Finding, among crystals that contain molybdenum, a crystal that meets a required minimum direct gap

We seek, among 9 crystals that contain molybdenum, a crystal with a minimum direct gap of 0.947 eV to within 0.020 eV. Each candidate is calculated in turn with LDA, using GPAW 26.7.0. The geometries on which these values rest were obtained earlier by relaxation with PBE+D3(BJ).

The candidates are listed below together with their mean atomic mass, which is known already.

\begin{tabular}{lr}
\hline
candidate & mean atomic mass (u) \\
\hline
Mo2SeS3 (Cm) & 61.2 \\
WMoSe4 (Cc) & 99.3 \\
WMo3S8 (Pm) & 60.7 \\
Mo3Te2Se3S (Cm) & 90.2 \\
Mo2Te2SeS (P3m1) & 93.0 \\
MoS2 (R3m) & 53.4 \\
WMo3Se3S5 (Pm) & 72.4 \\
W3MoS8 (R3m) & 75.3 \\
WMoO4 (P-6m2) & 57.3 \\
\hline
\end{tabular}

Earlier results for crystals that contain molybdenum show that those with a higher mean atomic mass mostly have a smaller minimum direct gap. This guides the choice among the candidates.

For the first candidate, Mo2Te2SeS, the minimum direct gap is found to be 1.028 eV.

Since the result exceeds the target, we turn to a higher mean atomic mass and take WMoSe4, with 99.3 u, which gives 0.943 eV.

The calculation for WMoSe4 gives 0.943 eV, which meets the target, so WMoSe4 is the crystal sought.